### Finding the thickness of a film with (110) faces that gives Si2N2O (Cmc2_1) a target band gap

For Si2N2O (Cmc2_1) we ask which thickness of a film with (110) faces gives a band gap of 3.62 eV within 0.02 eV. The answer comes from a series of PBEsol calculations carried out in VASP. Keep in mind that runs are possible only at 4.7, 9.4, 14.1 and 18.8 Å.

We begin with 14.1 Å, which gives 3.72 eV. That is too high, and from a single run we cannot tell which way to go. A second run at 9.4 Å gives 3.62 eV. That is close enough. The setting we were looking for is 9.4 Å, with 3.62 eV, found in two runs.